Finding the pressure that gives Ta3VSe10 (Amm2) a set minimum direct gap

Goal: a minimum direct gap of 0.44 eV ± 0.01 eV for Ta3VSe10 (Amm2), by varying the pressure. Calculations: r2SCAN, GPAW. The available settings are 0, 0.5, 1 and 1.5 GPa, and no others.

Start at 0 GPa, which gives 0.48 eV.

Since the first run, at an end setting, already gave a value that is too high, only one side is left. Next: 1 GPa, giving 0.38 eV.

A linear estimate puts the target at about 0.40 GPa, so 0.5 GPa is next and gives 0.43 eV.

The target of 0.44 eV is met within the tolerance, and the search stops here.

The table below gathers these runs in sequence.

| pressure (GPa) | minimum direct gap (eV) |
|---|---|
| 0 | 0.48 |
| 1 | 0.38 |
| 0.5 | 0.43 |